My aim was to find a crystal among 9 crystals of three elements with a mean nearest-neighbour distance of 3.1117 Å, allowing a deviation of 0.0300 Å. Each candidate was calculated separately with PET-OMat-S in UPET. Since the mean atomic mass was already available for all candidates, I collected it in this table.

```json
[
  {"candidate": "Al2B3Sb5 (R3m)", "mean atomic mass (u)": 70},
  {"candidate": "InAu6Sb (Pmm2)", "mean atomic mass (u)": 177},
  {"candidate": "MnFe3Pt2 (P4/mmm)", "mean atomic mass (u)": 102},
  {"candidate": "ZrHfGa6 (I4mm)", "mean atomic mass (u)": 86},
  {"candidate": "K2SnI6 (P4/mnc)", "mean atomic mass (u)": 106},
  {"candidate": "MgZn3O4 (R3m)", "mean atomic mass (u)": 36},
  {"candidate": "PbHF (half-Heusler)", "mean atomic mass (u)": 76},
  {"candidate": "CdPb2Te3 (P-3m1)", "mean atomic mass (u)": 152},
  {"candidate": "LaYS3 (P3m1)", "mean atomic mass (u)": 65}
]
```

My choice was guided by a trend in earlier results for crystals of three elements: those with a higher mean atomic mass mostly also have a larger mean nearest-neighbour distance.

The first candidate I calculated was CdPb2Te3, and its mean nearest-neighbour distance came out as 3.1795 Å.

Because the result was too high, I looked for a lower mean atomic mass and chose K2SnI6 at 106 u. I got 3.1041 Å.

So this is the crystal I was searching for, and I stopped at this point.